Volume per atom of C (P6_3/mmc) as a function of biaxial strain in the (10-10) plane

The biaxial strain in the (10-10) plane at which C (P6_3/mmc) has a volume per atom of 5.40 Å³ (tolerance 0.02 Å³) is determined from a series of PET-OMat-S calculations with UPET 0.3.1. Calculations are available only at -4.5, -3, -1.5 and 0 %.

Starting at 0 %, the value obtained is 5.74 Å³.

The result is too high. The next setting, −3 %, was taken on the side indicated by the fact that stretching a crystal usually gives it more volume. It gave 5.41 Å³. This is within the tolerance of the target, and the search ends.